Adjusting strain along [0001] under uniaxial stress to set the minimum direct gap of Li2NbBiO6 (R-3)

The aim was a minimum direct gap of 3.29 eV for Li2NbBiO6 (R-3), with a tolerance of 0.01 eV, reached by varying the strain along [0001] under uniaxial stress. All runs were done in GPAW at the GLLB-SC level. Structural relaxation had been done beforehand with PBEsol. Runs were available for -0.75, 0, +0.75 and +1.5 %, and only for these.

Starting at -0.75 %, the calculation returned 3.36 eV.

The value from the first run was too high. That run had used an extreme setting, so all remaining settings lay on one side of it, and +0.75 % came next, giving 3.29 eV.

The search ended here, since the result was within the tolerance.